### Screening crystals that contain calcium by volume per atom

The aim is a crystal with a volume per atom of 13.076 Å³, within 0.400 Å³, chosen from 9 crystals that contain calcium. Candidates are calculated one by one with vdW-DF in SIESTA. I already know the mean atomic mass of all candidates. Here it is:

```
candidate          structure  mean atomic mass (u)
CaSi2                   R-3m                    32
CaMoO3      cubic perovskite                    37
CaVAsO6                   Cm                    29
CaF2                    Pnma                    26
CaLiAlF6               P-31c                    21
CaZrSeC                 P3m1                    56
CaTiO3      cubic perovskite                    27
CaHfAu8Sb4              C2/m                   163
CaLiAlF6                P312                    21
```

For crystals that contain calcium, I know from earlier results that the volume per atom mostly rises with the mean atomic mass. Where I need a larger volume per atom, I pick a candidate whose mean atomic mass is higher.

I start with CaZrSeC, whose volume per atom comes out at 27.332 Å³. Since the value lies above the target, I choose a crystal with a lower mean atomic mass. This is CaLiAlF6 (P-31c) (21 u), which gives 12.477 Å³. Too low, then. I move to CaF2, whose mean atomic mass is higher at 26 u, and get 13.245 Å³. That is within the tolerance, so this is the crystal I was looking for.